## Finding the share of Ni replaced by Pd that gives Ni3C (R-3c) a chosen lattice parameter c

For Ni3C (R-3c) I look for the share of Ni replaced by Pd at which the lattice parameter c comes to 13.4529 Å, within 0.0600 Å, using PBEsol calculations in the unnamed plane-wave code. Runs are possible at 0, 16.7, 50, 83.3 and 100 %, and at no other settings.

The first run, at 0 %, gives 12.8009 Å. Since the first run sat at the edge of the range and fell short, I can only move in one direction. I take 16.7 % and obtain 13.0676 Å.

From a straight line through the two latest points I estimate about 41 %. So I run at 50 %, the nearest setting available, and find 13.4712 Å. The result lies within the tolerance of the target, so I am done after three runs.